Among 10 crystals that contain boron, the search looks for a shear modulus of 258.71 GPa, within 7.00 GPa. Each candidate is calculated in turn with AM05 in VASP.

For each candidate, the volume per atom from earlier calculations is as follows.

| candidate | structure | volume per atom (Å³) |
|---|---|---|
| BaB6 | Pm-3m | 10.92 |
| BSb | zinc blende | 17.91 |
| B4Sb3As | P-43m | 16.78 |
| B2SbAs | P-4m2 | 15.70 |
| B3PN2 | I-4m2 | 7.58 |
| LaB6 | Pm-3m | 10.06 |
| B4SbAs3 | P-43m | 14.65 |
| B3PN2 | Imm2 | 7.63 |
| CaB6 | Pm-3m | 10.08 |
| BAs | zinc blende | 13.61 |

Earlier results for crystals that contain boron show that those with a larger volume per atom mostly have a lower shear modulus. This guides the choice here.

1. For B4Sb3As, the first candidate, the result is 93.66 GPa.
2. Too low, so next is B3PN2 (I-4m2), with its smaller volume per atom (7.58 Å³). It comes out at 254.09 GPa.

This is the crystal the search was for, and no further candidate is checked.